Which of 9 films with (11-20) faces that contain carbon has a minimum direct gap of 0.59 eV, within 0.04 eV? The minimum direct gap is calculated for one candidate at a time. The calculations use PBEsol in VASP. Each candidate's mean nearest-neighbour distance comes from an earlier calculation. The table gathers these values.

```
candidate       crystal structure                    film  mean nearest-neighbour distance (Å)
K2PtC2(11-20)                   –  10 Å, K at the surface                                 2.02
CdSiCS(11-20)                P3m1                  10.0 Å                                 2.04
Cs2PtC2(11-20)              P-3m1                   8.4 Å                                 2.14
Sc2CS(11-20)                 P3m1                   5.6 Å                                 2.15
SnC(11-20)                   P3m1                   3.5 Å                                 1.84
In2TeC(11-20)                 R3m                   3.9 Å                                 2.29
TaSiC2(11-20)                P3m1                   6.4 Å                                 1.89
Si2GeC(11-20)                P3m1                   6.8 Å                                 1.99
In2CS(11-20)                  R3m                   7.6 Å                                 2.23
```

Earlier results cover films with (11-20) faces that contain carbon. In them, the minimum direct gap is mostly larger where the mean nearest-neighbour distance is larger. This helps decide which candidate to try. The first calculation is for Sc2CS(11-20). It gives a minimum direct gap of 1.07 eV. The value is too high. The next crystal, Si2GeC(11-20), has a smaller mean nearest-neighbour distance: 1.99 Å. It gives 0.16 eV. A straight line through the last two results puts the target at a mean nearest-neighbour distance of about 2.07 Å. Among the crystals left, CdSiCS(11-20) comes nearest, at 2.04 Å. It gives 1.11 eV. Use a straight line through the two latest results. It suggests a mean nearest-neighbour distance of about 2.01 Å. The nearest candidate left is K2PtC2(11-20), at 2.02 Å. It gives 0.59 eV. The search ends here. This crystal is the one sought.